For PdPt3Si4 (Pm), we look for the biaxial strain in the (100) plane that gives a density of 10.79 g/cm³, to within 0.01 g/cm³. Each run is a SevenNet-0 calculation in SevenNet 0.13.0. Only the settings -1.2, 0, +1.2 and +2.4 % are open to calculation, and no values in between can be tried.

We begin at 0 % and obtain 10.88 g/cm³. So far the value is too high. Physics gives a clear hint here: stretching a crystal usually lowers its density. Following that hint, we move to +2.4 % and obtain 10.69 g/cm³.

By a straight-line estimate from the two latest runs, we need about +1.1 %. The closest setting is +1.2 %, which gives 10.79 g/cm³. This result lies within the tolerance, which completes the search.